# Screening chlorine-doped crystals to match a target substitution energy

In this example we had 11 chlorine-doped crystals and wanted to find one with a substitution energy of 3.437 eV, within 0.200 eV. We calculated the substitution energy with r2SCAN in the unnamed code, one candidate at a time.

The following table shows the distance to the site's neighbours for each candidate, taken from earlier calculations.

```
candidate	crystal structure	defect	mean distance to neighbours (Å)
Nb6AlSiC4	P-6m2	Cl-doped, cell of 48 atoms	2.51
MnO	R-3m	Cl-doped, cell of 28 atoms	2.49
Th3YP8	Pm	Cl-doped, cell of 24 atoms	3.09
Zn5Cd2Se2S5	R3m	Cl-doped, cell of 42 atoms	2.66
SrSnO3	Imma	Cl-doped, cell of 40 atoms	2.46
WMoN2	P6_3/mmc	Cl-doped, cell of 32 atoms	2.36
MgCr2O4	I4_1/amd	Cl-doped, cell of 28 atoms	2.37
NbS	NiAs type	Cl-doped, cell of 36 atoms	2.73
InCuSe2	I-42d	Cl-doped, cell of 32 atoms	2.82
Cd3Se2S	Cm	Cl-doped, cell of 36 atoms	2.81
Nb2CN	P-6m2	Cl-doped, cell of 48 atoms	2.38
```

Our choice was guided by earlier results for chlorine-doped crystals. In those, a larger distance to the site's neighbours had mostly come with a lower substitution energy.

We started with Cl-doped WMoN2. Its substitution energy was 4.996 eV. Since the value was too high, the next candidate needed a larger distance to the site's neighbours. We took Cl-doped MnO (2.49 Å), which gave 4.358 eV. We drew a straight line through the last two results. It reached the target at a distance to the site's neighbours of about 2.68 Å, so we took Cl-doped Zn5Cd2Se2S5, the closest remaining candidate at 2.66 Å. It gave 1.116 eV. A straight line through the last two results gave about 2.54 Å for the distance to the site's neighbours we needed. The closest candidate still available was Cl-doped Nb6AlSiC4, at 2.51 Å, and it gave 2.781 eV. After four runs, the search ended without finding the crystal. The results, together with the rule we followed, put its distance to the site's neighbours between 2.49 Å and 2.51 Å. None of the remaining candidates lay in that window. The nearest value we obtained was 2.781 eV, for Cl-doped Nb6AlSiC4.